### Determination of the biaxial strain in the (001) plane that gives SnPbSeS (Pmm2) a prescribed volume per atom

The aim is to establish the biaxial strain in the (001) plane for which the volume per atom of SnPbSeS (Pmm2) lies within 0.04 Å³ of 27.43 Å³. To this end, runs at several settings were made with r2SCAN in VASP. It should be understood that results can be obtained solely at -2.25, -1.5, -0.75 and 0 %.

The search begins at 0 %, where the value obtained is 27.57 Å³. The next run uses -0.75 % and gives 27.35 Å³. This setting was chosen because the value so far was too high, and stretching a crystal usually gives it more volume. The search ends without a setting that satisfies the tolerance. The closest result, 27.35 Å³, belongs to -0.75 %. The target of 27.43 Å³ lies between the results for -0.75 % and 0 %, and a straight line between them meets it at about -0.48 %.